This search asks at which pressure the minimum direct gap of ZrHfSi2O8 (I-4m2) reaches 7.49 eV, within 0.01 eV. HSE06@PBE calculations in GPAW answer it. All structures use geometries that PBEsol relaxed beforehand. Runs exist only at the following settings: 0, 3, 6 and 12 GPa.

We start at 0 GPa and obtain 7.40 eV.

The search opens at the extreme setting, and the result falls short of the target. Settings on one side are all that is left, and the next run, at 3 GPa, yields 7.49 eV.

The target, 7.49 eV, is reached within the tolerance, and the search stops.